### Crystals of space group P2/m screened by formation energy

The aim was to find which of 11 crystals of space group P2/m had a formation energy of -0.52 eV/atom, within 0.06 eV/atom. The formation energy was calculated for one candidate at a time with r2SCAN in VASP.

The mean nearest-neighbour distance of each candidate was known from earlier calculations and is listed below.

```
candidate  mean nearest-neighbour distance (Å)
ScAg2SbS4                                2.675
HfTa2NbC4                                2.240
Ga3SbAs2                                 2.686
TiMo7                                    2.715
HfTiW2O8                                 1.988
HfTaC2                                   2.256
TiTa5Ru6                                 2.643
Ru3WO8                                   1.932
Sc2AlInN4                                2.185
Y3Sc2BN6                                 2.150
VCuBr2F                                  2.333
```

Earlier results for crystals of space group P2/m showed that those with a larger mean nearest-neighbour distance mostly had a higher formation energy. This guided the choice of candidates. The search started from HfTa2NbC4, which gave -0.86 eV/atom. Being too low, this pointed to a crystal with a larger mean nearest-neighbour distance. The choice was VCuBr2F, with 2.333 Å, and it gave -1.29 eV/atom. VCuBr2F did not follow the rule of thumb, and its result lay further from the target. The mean nearest-neighbour distance was thus not all that counted, and the search went on. Being too low, this pointed to a crystal with a larger mean nearest-neighbour distance. The choice was TiTa5Ru6, with 2.643 Å, and it gave -0.48 eV/atom. This crystal satisfied the target within the tolerance, and no further candidates were checked.